Here we go through 12 crystals that contain titanium, calculating the mean nearest-neighbour distance of one at a time with rigid-ion Morse in LAMMPS 22 Jul 2025, until one reaches 1.75 Å within 0.01 Å.

The mean atomic mass is already known for every candidate and is listed below.

\begin{tabular}{lr}
\hline
candidate & mean atomic mass (u) \\
\hline
Mg2ZrTiO6 (Fm-3m) & 28 \\
Ti3GeO8 (C2/m) & 29 \\
BaZrTi2O7 (Imma) & 40 \\
TiO2 (Pbca) & 27 \\
ZrTiO4 (P2\_1/c) & 34 \\
TiSi2SnO8 (Cmmm) & 29 \\
TiSnO4 (F-43m) & 38 \\
Sc2TiSiO7 (Cm) & 25 \\
TiZnO3 (Imma) & 32 \\
Sr2ZrTiO6 (I4/m) & 41 \\
Ca2TiSnO6 (I4/m) & 34 \\
TiO2 (I4\_1/amd) & 27 \\
\hline
\end{tabular}

In earlier results for crystals that contain titanium, a higher mean atomic mass usually came with a larger mean nearest-neighbour distance. The search makes use of this.

1. The first candidate is Ca2TiSnO6, and its mean nearest-neighbour distance comes out as 2.06 Å.
2. The result is above the target. Next is TiO2 (Pbca), with a lower mean atomic mass of 27 u, which gives 1.92 Å.
3. This is too high, so we go to a crystal with a lower mean atomic mass: Sc2TiSiO7, whose mean atomic mass is 25 u. It gives 1.75 Å.

This is the crystal we were after, which ends the search after three runs.